Finding the pressure that sets the mean nearest-neighbour distance of TaAsTe4 (Cmmm)

We wish to know the pressure at which the mean nearest-neighbour distance of TaAsTe4 (Cmmm) comes to 2.777 Å, give or take 0.001 Å. Calculations with PBE, carried out in GPAW, will settle the question. The calculations can be carried out only at the following settings: 0, 0.5, 1 and 2 GPa.

A first calculation at 2 GPa yields 2.765 Å.
As the current value is too low and pressure usually brings the atoms closer together, the search moves to 0.5 GPa. This gives 2.783 Å.
The straight line through the last pair of points crosses the target at about 1.00 GPa, so the next run is at 1 GPa, the nearest setting. It yields 2.777 Å.
This is within the tolerance, so the search stops here.